Which of the crystals that contain calcium has the wanted refractive index?

The goal here is to find, among 9 crystals that contain calcium, a crystal with a refractive index of 2.075, within 0.030. Each candidate is calculated separately with LDA in the unnamed code.

The table below collects the minimum direct gap of the candidates, taken from earlier calculations.

```
candidate         structure  minimum direct gap (eV)
CaSnF6                Fm-3m                     5.75
CaZrF6                Fm-3m                     7.10
CaTiF6                Fm-3m                     4.98
CaO               rock salt                     3.81
CsCaH3     cubic perovskite                     2.67
CaHfF6                Fm-3m                     7.37
CaZnO2                 P3m1                     1.71
CaBiAsO6               P312                     2.02
CaSiF6                Fm-3m                     7.44
```

For crystals that contain calcium, a larger minimum direct gap has mostly gone together with a lower refractive index in earlier results, and this helps us decide which candidate to try.

We begin with CaHfF6. Its refractive index comes out as 1.413.

That is too low. Moving to a smaller minimum direct gap, we take CsCaH3, whose minimum direct gap is 2.67 eV. Its result is 1.959.

The value falls short of the target, so we go to a smaller minimum direct gap. For CaZnO2 (minimum direct gap 1.71 eV), the result is 2.046.

The search ends here, as this crystal matches what we were looking for.